The question here is at which biaxial strain in the (001) plane the density of SnSiO4 (Cmmm) reaches 5.861 g/cm³, within 0.010 g/cm³. We answer it with rigid-ion Morse calculations in LAMMPS. The available settings are limited to -1.5, -0.75, 0, +0.75 and +1.5 %.

Our first try is at 0 %, which gives 5.787 g/cm³. Our current value is too low, and stretching a crystal usually lowers its density. The search therefore moves to -0.75 %, which gives 5.841 g/cm³.

We are heading in the right direction, just not far enough yet. At -1.5 % the result is 5.895 g/cm³. The target of 5.861 g/cm³ sits between the results for -1.5 % and -0.75 %, two neighbouring settings, but neither comes within the tolerance. The search therefore ends with no setting found. The closer result belongs to -0.75 % at 5.841 g/cm³, and a straight line between the two gives about -1.03 % as the point where the target would be met.